## Which of the crystals that contain vanadium has the net spin moment per atom we want

Among 10 crystals that contain vanadium, which one has a net spin moment per atom of 0.248 μB, within 0.010 μB? We calculate the net spin moment per atom one candidate at a time with PBE in GPAW. Earlier calculations provide the density of states near the Fermi level for all of the candidates, collected in this table:

| candidate | structure | DOS within 0.2 eV of the Fermi level (states/eV per atom) |
|---|---|---|
| HfVAsP | Imm2 | 0.632 |
| VPt3 | Cu3Au type | 1.137 |
| VCuS2 | P-3m1 | 0.966 |
| LiVC2O6 | R32 | 0.473 |
| VRuSi | P-62m | 1.105 |
| Rb4VS4 | P-43m | 0.581 |
| VMnBi2 | P-3m1 | 0.925 |
| VFe | CsCl type | 1.230 |
| NbVN2 | P4/mmm | 0.714 |
| VSnPbC | P3m1 | 0.811 |

So, going by earlier results for crystals that contain vanadium, a higher density of states near the Fermi level mostly means a larger net spin moment per atom, and that is how the candidate is chosen.

Beginning with VSnPbC, we get a net spin moment per atom of 0.435 μB. The result is too high, so a crystal with a lower density of states near the Fermi level comes next: NbVN2, with a density of states near the Fermi level of 0.714 states/eV per atom. It gives 0.240 μB. With that result, close to 0.248 μB, this crystal is the one the search was looking for.